## Selecting from crystals of space group Immm on the basis of minimum direct gap

Which of 10 crystals of space group Immm has a minimum direct gap of 2.389 eV, within 0.090 eV? The minimum direct gap is calculated with mBJ in VASP for one candidate at a time. The structures used here had been relaxed beforehand with PBEsol. The following table gives the known mean atomic mass of each candidate.

| candidate | mean atomic mass (u) |
|---|---|
| Na2PtS2 | 61.04 |
| Hf3SiO8 | 57.63 |
| Sc2AlN3 | 26.49 |
| Si3GeO8 | 23.74 |
| SiGe2SnO8 | 35.00 |
| TiSi2SnO8 | 29.23 |
| Cs2PtS2 | 105.00 |
| Zr2HfTiO8 | 44.73 |
| Rb2PtS2 | 86.03 |
| Al2GaN3 | 27.62 |

For crystals of space group Immm, earlier results indicate that the minimum direct gap is mostly smaller where the mean atomic mass is higher. The search uses this as a guide.

For Sc2AlN3, the first candidate, the result is 2.531 eV.

That is too high, so a crystal with a higher mean atomic mass comes next: TiSi2SnO8, whose mean atomic mass is 29.23 u. It gives 3.136 eV.

Against expectation, TiSi2SnO8 led away from the target, so factors besides the mean atomic mass matter. The search continues nonetheless. Next, because the value is too high, comes Zr2HfTiO8, whose mean atomic mass of 44.73 u is higher. Its result is 3.662 eV.

Contrary to the rule of thumb, Zr2HfTiO8 moved the result away from the target. The mean atomic mass therefore does not decide everything, and the search continues. Since the result is too high, the next candidate has a higher mean atomic mass. This is Rb2PtS2, at 86.03 u, and it gives 2.436 eV.

Since this is within the tolerance of the target value, this crystal is the one that was looked for, found after four runs.